**Screening crystals that contain molybdenum by density of states near the Fermi level**

Among 12 crystals that contain molybdenum, we look for a crystal whose density of states near the Fermi level equals 1.1 states/eV per atom within 0.1 states/eV per atom. Each candidate is calculated in turn with SCAN+rVV10 in VASP. We collect the mean nearest-neighbour distance of the candidates, taken from earlier calculations, in the following table.

```
candidate  structure  mean nearest-neighbour distance (Å)
Mo4C3           Cmmm                               2.1410
TaMo            Cmmm                               2.7334
WMo             Cmmm                               2.7227
TiMo            Cmmm                               2.6542
MoC         P6_3/mmc                               2.1892
MoO2        P4_2/mnm                               1.9938
Ta3Mo          Fm-3m                               2.7981
WMoSi4        P4/mmm                               2.5847
NbMo            Cmmm                               2.7641
Ga6Mo          Fm-3m                               2.7370
Zr2Mo2C3N       R-3m                               2.2224
MoB         I4_1/amd                               2.0835
```

In earlier results for crystals that contain molybdenum, the density of states near the Fermi level is mostly higher where the mean nearest-neighbour distance is larger. This guides which candidate we examine next. We start with MoB, whose density of states near the Fermi level comes out at 0.3 states/eV per atom. To bring the value up, we select Ta3Mo, whose mean nearest-neighbour distance of 2.7981 Å is larger, and obtain 1.0 states/eV per atom. This crystal meets the requirement, and no further candidates need checking.